### Finding a target band gap in crystals of three elements

We search 9 crystals of three elements for one with a band gap of 3.30 eV, within 0.10 eV. Each candidate is calculated separately with HSE06 in VASP 6.6.1. The relaxed structures come from PBEsol.

For all candidates, the mean atomic mass is known in advance:

\begin{tabular}{lrr}
\hline
candidate & structure & mean atomic mass (u) \\
\hline
Au2BrCl & P3m1 & 127 \\
GaTlTe2 & P4/mmm & 132 \\
CdHg2Te3 & Cm & 149 \\
BaPbBr6 & R-3m & 103 \\
AlHO2 & Pmn2\_1 & 15 \\
Sn2SeS & Pmn2\_1 & 87 \\
FeAuSe2 & Amm2 & 103 \\
PdAsSe & P2\_13 & 87 \\
YGaN2 & R-3m & 47 \\
\hline
\end{tabular}

For crystals of three elements, those with a higher mean atomic mass mostly have a smaller band gap. We use this to choose the next candidate.

The search begins with PdAsSe. The result is 0.00 eV. The value is below the target. We move to a lower mean atomic mass and try AlHO2 (15 u), which gives 8.02 eV. A line through the last two points suggests a mean atomic mass of roughly 57 u. Among those left, YGaN2 is closest at 47 u and gives 2.63 eV. Across three runs, the search did not reach its goal. The data and the guiding rule place the wanted mean atomic mass between 15 u and 47 u. There is no untried candidate in that interval. The nearest value was 2.63 eV, for YGaN2.